## A wanted transverse speed of sound sought among crystals of space group P2/m

Calculations with MACE-MPA-0 in MACE are made for one candidate at a time, to find which of 11 crystals of space group P2/m has a transverse speed of sound of 1.54 km/s within 0.05 km/s. Earlier calculations give the following values of the mean nearest-neighbour distance for the candidates.

```
candidate      mean nearest-neighbour distance (Å)
Co2PtRuSi8                                   2.335
BaZrAl4Si2Ge2                                2.590
Ni2Pt3Ru5                                    2.587
FeNiS4                                       2.219
Al2CoNi                                      2.484
Y4SbClO4                                     2.417
Zr2HfNbO8                                    2.187
Al2CoCu                                      2.522
NaV2S4                                       2.443
CoAgAu2Sn4                                   2.678
Li4FeCuO4                                    2.003
```

Earlier results for crystals of space group P2/m indicate that a larger mean nearest-neighbour distance mostly comes with a lower transverse speed of sound, and the candidates are chosen with this in mind. A transverse speed of sound of 3.59 km/s is obtained for the first candidate, Zr2HfNbO8. The value lies above the target. The next candidate, CoAgAu2Sn4, has a larger mean nearest-neighbour distance (2.678 Å) and yields 1.55 km/s. This crystal matches the target of 1.54 km/s, and the search is stopped.